**Tuning the mean nearest-neighbour distance of TiNiSi (half-Heusler) by thickness of a film with (110) faces**

This section determines the thickness of a film with (110) faces for which TiNiSi (half-Heusler) has a mean nearest-neighbour distance of 2.2834 Å, with a tolerance of 0.0030 Å. The calculations were done with UPET at the PET-OMat-S level. Settings other than 3.9, 5.9, 7.9 and 9.9 Å cannot be run.

At 9.9 Å, the calculated value is 2.3518 Å. Starting from an end setting gave a result that is too high. The search therefore proceeds in the one direction left open, to 7.9 Å, where the result is 2.3397 Å. The target has not yet been reached in this direction, and 3.9 Å is tried next. The result is 2.2851 Å. This is within the tolerance, and the search ends.

The table below gives the complete sequence of runs.

| thickness (Å) | mean nearest-neighbour distance (Å) |
|---|---|
| 9.9 | 2.3518 |
| 7.9 | 2.3397 |
| 3.9 | 2.2851 |